Question: which strain along [1-100] under uniaxial stress gives TiSiO4 (P-6m2) a band gap of 5.651 eV, to within 0.006 eV? Runs with the unnamed plane-wave code at the HSEsol level settle it. Relaxation of the structures was done earlier with LDA. We can run at 0, +1, +2 and +3 % and at no other setting.

At 0 %, the starting value is 5.768 eV. With the first run at an extreme setting and its value too high, the search can only continue to one side. +2 % gives 5.704 eV. A linear estimate from the last two runs puts the target at about +3.7 %, so we run the closest setting, +3 %, and get 5.654 eV. This lies close enough to the target of 5.651 eV, and the search is complete after three runs.

The full sequence of runs is given below.

```
strain (%)  band gap (eV)
0                   5.768
2                   5.704
3                   5.654
```